## Finding the pressure that gives AlP (zinc blende) a target mean nearest-neighbour distance

To find the pressure at which AlP (zinc blende) has a mean nearest-neighbour distance of 2.3462 Å (within 0.0020 Å), I ran a series of PBEsol calculations in GPAW 26.7.0. It should be said that the calculations are restricted to 0, 1.5, 3 and 6 GPa.

At 1.5 GPa, the calculation gives 2.3581 Å. Because pressure usually brings the atoms closer together, and the current value is too high, the appropriate next step is 6 GPa. The run there gives 2.3236 Å. A straight line through the last two runs reaches the target at about 3.1 GPa. The nearest available setting is 3 GPa, which gave 2.3459 Å. That is close enough to the target of 2.3462 Å, and the search concludes after three runs.